Which of 11 crystals with the wurtzite structure has an elastic constant C13 of 91.1 GPa, within 3.0 GPa? We calculate the elastic constant C13 for one candidate at a time with PET-OMat-S+D3(BJ) in UPET.

From earlier calculations, we have the following values of mean nearest-neighbour distance for the candidates.

| candidate | mean nearest-neighbour distance (Å) |
|---|---|
| AlN | 1.8881 |
| InP | 2.5496 |
| ZnO | 1.9885 |
| HgTe | 2.8361 |
| CdTe | 2.8249 |
| ZnTe | 2.6363 |
| InAs | 2.6469 |
| BN | 1.5580 |
| InN | 2.1691 |
| GaN | 1.9538 |
| MgO | 1.9755 |

Earlier results for crystals with the wurtzite structure show that those with a larger mean nearest-neighbour distance mostly have a lower elastic constant C13, which helps guide the choice here. Our first calculation, for GaN, yields 74.1 GPa. Too low, so a smaller mean nearest-neighbour distance is called for. The next choice is AlN, at 1.8881 Å, and it yields 91.6 GPa. That makes it the crystal the search was after, and it ends after two runs.